**A search through crystals of space group R3m for a wanted value of effective electron mass**

Among 11 crystals of space group R3m, one with an effective electron mass of 0.373 mₑ, within 0.010 mₑ, is to be found. Candidates are calculated one by one with vdW-DF-cx in SIESTA 5.4.2. Before these calculations, the structures were relaxed with a different method, PBE. From earlier calculations we already know the band gap of every candidate. These values are collected in the following table.

| candidate | band gap (eV) |
|---|---|
| Y2Al2BN5 | 1.23 |
| Al2In2BN5 | 0.46 |
| ZnGaTlO4 | 0.34 |
| Sc2Al2BN5 | 2.12 |
| AlInP2 | 1.16 |
| MgSnO3 | 0.42 |
| MgTiO3 | 2.32 |
| MgHfO3 | 1.94 |
| ZrHfPb2O6 | 3.01 |
| ZnSiN2 | 0.68 |
| Mg2Zn2Te3Se | 1.41 |

For crystals of space group R3m, earlier results suggest that the effective electron mass tends to be larger when the band gap is larger. We let this guide the search.

Starting with Al2In2BN5, we find an effective electron mass of 0.163 mₑ. Too low. We therefore choose AlInP2, whose band gap is larger (1.16 eV), and find 0.373 mₑ. This crystal meets the requirement, and we stop here after two runs.